Finding the biaxial strain in the (0001) plane that sets the volume per atom of CaSi2 (R-3m)

The volume per atom of CaSi2 (R-3m) should come to 23.03 Å³, give or take 0.09 Å³. We vary the biaxial strain in the (0001) plane and compute the volume per atom with PET-OMat-S in UPET 0.3.1. Calculations exist for -2.4, -1.2, 0, +1.2 and +2.4 % and for no other settings.

A first calculation at 0 % returns 22.64 Å³. Because stretching a crystal usually gives it more volume, a result that is too low calls for a move toward +2.4 %. That run gives 23.53 Å³. A linear estimate from the last two runs points to about +1.1 %. We run the nearest setting, +1.2 %, and get 23.08 Å³. This lies within the tolerance of the target. The search took three runs.